Finding the biaxial strain in the (001) plane that gives FeNi6Pt (Pmm2) a chosen volume per atom

This section looks for the biaxial strain in the (001) plane at which FeNi6Pt (Pmm2) has a volume per atom of 11.58 Å³. A deviation of 0.01 Å³ is allowed. The calculations use PBE in VASP 6.6.1. Runs are possible only at the following settings: -1.5, -1, -0.5 and 0 %.

I started at −1.5 %. This gives 11.50 Å³. So far the result is too low. Since stretching a crystal usually gives it more volume, the next setting should be −0.5 %. The run with −0.5 % gives 11.62 Å³. A linear estimate from the last two runs puts the target near −0.83 %. The closest setting I can use is −1 %. The result there is 11.56 Å³. No setting meets the target of 11.58 Å³. It falls between the results for −1 % and −0.5 %, which are neighbours. Both results miss the tolerance. The best choice is −1 %, which gives 11.56 Å³. Linear interpolation puts the target at about −0.83 %.